Using PBEsol in GPAW, we look for the biaxial strain in the (111) plane at which the density of GaAs (zinc blende) comes to 5.10 g/cm³, with a tolerance of 0.02 g/cm³. Only the settings -3, -1.5, 0, +1.5 and +3 % are open to us for calculations.

At −3 %, our first run yields 5.46 g/cm³. So far the result is too high. We know that stretching a crystal usually lowers its density. This points to −1.5 %, which yields 5.34 g/cm³.

A straight line through the last two runs reaches the target at about +1.5 %. The nearest available setting is +1.5 %, which gives 5.10 g/cm³. The result falls within the tolerance, so no further run is needed.

Here are all the runs described above, listed from first to last:

| strain (%) | density (g/cm³) |
|---|---|
| −3 | 5.46 |
| −1.5 | 5.34 |
| 1.5 | 5.10 |